Mean nearest-neighbour distance of Hg4Te3Se (Pmm2) as a function of share of Te replaced by S

Using Stillinger-Weber in LAMMPS 22 Jul 2025, runs at several settings of the share of Te replaced by S are made until the mean nearest-neighbour distance of Hg4Te3Se (Pmm2) lies within 0.009 Å of 2.588 Å. Calculations are available only at 0, 33.3, 66.7 and 100 %.

We start at 33.3 %, which gives 2.628 Å. This exceeds the target. A second run at 0 % is needed to find the direction, and it gives 2.719 Å.

The last step went in the wrong direction, so the next run is at 66.7 %, on the other side. It gives 2.589 Å. The target value 2.588 Å is reached within the tolerance, which ends the search.